Here 11 silicon-doped crystals that contain oxygen are screened for a maximum gap near the Fermi level of 0.9 eV, with a tolerance of 0.2 eV, by calculating one candidate after the other with HSE06 in the unnamed plane-wave code.

From earlier calculations, the change in volume per atom of each candidate is already known:

| candidate | crystal structure | defect | change in volume (%) |
|---|---|---|---|
| Ba2SnO4 | I4/mmm | Si-doped, cell of 35 atoms | −3.244 |
| Na3InP2O8 | C2/m | Si-doped, cell of 56 atoms | 0.675 |
| In2O3 | R-3c | Si-doped, cell of 30 atoms | 12.644 |
| La2MgGeO6 | R-3 | Si-doped, cell of 40 atoms | −1.446 |
| LiTaO3 | R3c | Si-doped, cell of 40 atoms | 4.088 |
| Ca3SnO | Pm-3m | Si-doped, cell of 40 atoms | −0.952 |
| Cu2GeO4 | I4_1/amd | Si-doped, cell of 28 atoms | −0.834 |
| Ca2SnO4 | Pbam | Si-doped, cell of 28 atoms | −3.853 |
| SrTiO3 | I4/mcm | Si-doped, cell of 40 atoms | 6.215 |
| Bi2SeO2 | I4/mmm | Si-doped, cell of 25 atoms | 0.960 |
| NiO | R-3m | Si-doped, cell of 64 atoms | 1.641 |

Among silicon-doped crystals that contain oxygen, earlier results indicate that a larger change in volume per atom usually goes with a smaller maximum gap near the Fermi level. That trend is used to guide the search.

First up is Si-doped LiTaO3, with a result of 3.0 eV. That is too high, so the next candidate should have a change in volume per atom that is larger: Si-doped In2O3, with 12.644 %. It gives 0.8 eV. This is the one we were after, which ends the search after two runs.